Among 10 crystals that contain aluminium, one with a band gap of 2.418 eV is sought, within 0.100 eV. The candidates are calculated one by one with LDA in CP2K. Before these calculations, all structures had been relaxed with r2SCAN. Each candidate has a known mean atomic mass. These values are listed here.

```
candidate,structure,mean atomic mass (u)
Ti4AlInC2,P-6m2,44.7
Mg3Al2N4,C2/c,20.3
YSc2Al3N6,P2/m,28.7
Mn2Al,I4/mmm,45.6
Al2CdS4,spinel,42.1
MgAl2Ga2CdO8,Imm2,32.7
La2YAl3O9,P4/mmm,39.4
Al2GaInSbAs3,Cm,73.1
AlIn5N6,R3,57.1
Ga3AlAs4,Amm2,67.0
```

The choice of candidate relies on earlier results for crystals that contain aluminium. In those results, the band gap is mostly smaller where the mean atomic mass is higher.

For La2YAl3O9, the first candidate, the band gap is 3.005 eV.

The result is above the target. The next candidate should have a higher mean atomic mass. That is Mn2Al, at 45.6 u, which gives 0.000 eV.

The linear estimate for the mean atomic mass is about 40.6 u. Of the remaining crystals, Al2CdS4 is closest, at 42.1 u. The value is 2.355 eV.

This crystal reaches 2.418 eV within the tolerance. The search stops here.